To find which of 13 crystals that contain indium has an effective electron mass of 0.935 mₑ within 0.040 mₑ, I calculated the candidates one by one with r2SCAN in VASP. Earlier calculations provide the band gap for each candidate, as listed in the following table.

| candidate | band gap (eV) |
|---|---|
| Y2ScInN4 (Cccm) | 1.2 |
| AlIn2P3 (Imm2) | 1.8 |
| GaInO3 (R-3) | 2.4 |
| YGaIn2N4 (Pm) | 1.0 |
| Sr2VInO6 (Fm-3m) | 2.0 |
| AlGaIn3P5 (C222_1) | 1.6 |
| La2ScInO6 (R3) | 4.8 |
| In8AsP7 (Cm) | 0.9 |
| Y2Sc2AlInN6 (Cm) | 1.2 |
| In3As2P (I-4m2) | 0.4 |
| ScInO3 (C2/m) | 3.5 |
| Ga4In2SbAs3P2 (P1) | 0.7 |
| Al2In3BN6 (P3m1) | 1.0 |

To choose among the candidates, I relied on earlier results for crystals that contain indium: in these, the effective electron mass is mostly larger where the band gap is larger.

The effective electron mass of YGaIn2N4, the first candidate, is 0.140 mₑ. Because this is too low, I picked GaInO3 next, with a larger band gap (2.4 eV). The calculation yields 0.211 mₑ. The value is below the target. Moving to a larger band gap, I calculated ScInO3, whose band gap is 3.5 eV, and found 0.431 mₑ. Since the result falls short of the target, the next candidate has a larger band gap. I took La2ScInO6 (4.8 eV) and obtained 0.942 mₑ. The search therefore ends here, with this crystal as the one sought.